# Finding the biaxial strain in the (001) plane that gives ZrHfO4 (Cmmm) a target minimum direct gap

We look for the biaxial strain in the (001) plane that brings the minimum direct gap of ZrHfO4 (Cmmm) to 3.614 eV, allowing a deviation of 0.010 eV. Each run uses PBEsol in GPAW 26.7.0. Keep in mind that the crystal can be computed at -3, -2, -1 and 0 % only.

The first run, at -1 %, gives 3.505 eV. The value is below the target. With only one run, the direction is not yet known, so we try -3 % as well and obtain 3.621 eV. This is within the tolerance of the target, so the search ends here. For exactly 3.614 eV, interpolation between the runs gives a setting of about -2.88 %.